Search over biaxial strain in its plane for a set mean nearest-neighbour distance in SnSe2 (single layer)

Target: a mean nearest-neighbour distance of 2.7675 Å for SnSe2 (single layer), within 0.0010 Å. The setting varied is biaxial strain in its plane, and each run uses PBE in VASP 6.6.1. No settings other than 0, +0.5, +1 and +2 % are available for calculation.

The first run, at 0 %, gives 2.7454 Å. The value so far is too low. Since stretching a crystal usually moves its atoms apart, the next setting is +0.5 %, which gives 2.7510 Å. A straight line through the last two runs reaches the target at about +1.97 %. The nearest available setting is +2 %, which gives 2.7677 Å. That meets the target of 2.7675 Å within the tolerance, and the search stops after three runs.